At which pressure does LaPd3B (Pm-3m) reach a density of 9.485 g/cm³, within 0.040 g/cm³? We answer that by running PBEsol calculations in VASP. We can only run it at 0, 4, 8 and 16 GPa, so those are the settings to pick from.

We start at 8 GPa and get 9.955 g/cm³.

So far the result is too high. The physics helps here: pressure raises the density. Following that, we pick 4 GPa, which comes out at 9.726 g/cm³.

The linear estimate from the last two runs puts the target at about -0.2 GPa. At 0 GPa, the nearest option, we get 9.478 g/cm³.

This is close enough to 9.485 g/cm³, within the tolerance, so the search is done after three runs.